We look for a crystal with a density of 5.045 g/cm³, within 0.200 g/cm³. There are 14 crystals of space group Immm to choose from. Each candidate is calculated on its own, with PBEsol in GPAW 26.7.0. Below is the mean atomic mass of each candidate. These values are already known.

```
candidate  mean atomic mass (u)
TiVGe2                     61.0
ZrHf2C3                    80.7
Na2PtS2                    61.0
ZnSn2F6                    46.3
Y3SeS2                     68.3
CdPb2S3                   103.8
Ni2IrSi6                   53.1
LiGe                       39.8
Cs2PtS2                   105.0
LuTa2AlO8                  57.7
AlMo3                      78.7
PdRh2                     104.1
PbC3O8                     30.9
CoMo3                      86.7
```

For crystals of space group Immm, earlier results show that a higher mean atomic mass mostly goes with a higher density. We use this to pick the next candidate.

We start with LuTa2AlO8. Its density comes out as 8.279 g/cm³.

This is too high. So we pick a crystal with a lower mean atomic mass: LiGe, with 39.8 u. It gives 3.456 g/cm³.

We draw a straight line through the last two results. It points to a mean atomic mass of about 45.7 u. The closest remaining crystal is ZnSn2F6 (46.3 u). Its result is 5.183 g/cm³.

The search ends here, after three runs. This is the crystal we looked for.